Among 12 crystals of space group Cmmm that contain sulfur, we look for one whose formation energy comes to −0.26 eV/atom, allowing 0.05 eV/atom either way. We calculate the formation energy with PBE in VASP, one crystal at a time.

Before we begin, it helps to look at the mean nearest-neighbour distance of each candidate. The values come from earlier calculations and are shown below.

\begin{tabular}{lr}
\hline
candidate & mean nearest-neighbour distance (Å) \\
\hline
TaInS2O2 & 2.1762 \\
VInS2O2 & 2.0819 \\
NbInS2O2 & 2.1746 \\
NbCrS2O2 & 2.1344 \\
ZrTiS4 & 2.4580 \\
Pb4Te3S & 3.1286 \\
Ga4Te3S & 2.7458 \\
Mg3ZnS4 & 2.5861 \\
Hg4Te3S & 2.8826 \\
HfW3S4O4 & 2.1686 \\
TiSO & 2.1173 \\
HfTiS4 & 2.4459 \\
\hline
\end{tabular}

When we choose among the candidates, a pattern from earlier results helps. In crystals of space group Cmmm that contain sulfur, those with a larger mean nearest-neighbour distance mostly also have a higher formation energy.

We start with NbCrS2O2, whose formation energy comes out as −1.42 eV/atom. Too low, so next comes Ga4Te3S with a larger mean nearest-neighbour distance of 2.7458 Å, giving −0.27 eV/atom. This falls within the tolerance, so the search is complete after two runs, and this crystal is our answer.